Finding the strain along [0001] under uniaxial stress for a target Fermi velocity in CuSn (NiAs type)

At which strain along [0001] under uniaxial stress does the Fermi velocity of CuSn (NiAs type) reach 11.195 ×10⁵ m/s, within 0.008 ×10⁵ m/s? We answer this with PBEsol calculations in the unnamed plane-wave code. Settings available for runs: -0.5, 0, +0.5 and +1 %. Intermediate values are not covered.

At 0 %, the calculation gives 11.318 ×10⁵ m/s. That is too high, and one run does not show which way to go, so a second run is made at +0.5 %. It gives 11.260 ×10⁵ m/s. A straight line through the two latest runs hits the target near +1.06 %, so the next run is at +1 %. It gives 11.196 ×10⁵ m/s. This meets the target of 11.195 ×10⁵ m/s within tolerance, and the search ends after three runs in total.

Below is the full list of runs described above, in chronological order.

\begin{tabular}{lr}
\hline
strain (\%) & mean Fermi velocity (×10⁵ m/s) \\
\hline
0 & 11.318 \\
0.5 & 11.260 \\
1 & 11.196 \\
\hline
\end{tabular}